## Locating the biaxial strain in the (001) plane at which La (fcc) attains a prescribed basal-plane product of resistivity and mean free path

Calculations with PBEsol in the unnamed code are used to determine the biaxial strain in the (001) plane at which La (fcc) attains a basal-plane product of resistivity and mean free path of 6.968 ×10⁻¹⁶ Ω m², to within 0.020 ×10⁻¹⁶ Ω m². It should be kept in mind that the available settings are restricted to -2, -1, +1 and +2 %, and no calculation can be performed between or beyond them.

The first run, at -1 %, gives 6.773 ×10⁻¹⁶ Ω m². Being too low, this calls for a change of setting, but its direction cannot be told from one run. A second run at +1 % gives 6.958 ×10⁻¹⁶ Ω m². That is close enough to 6.968 ×10⁻¹⁶ Ω m², so no further run is needed.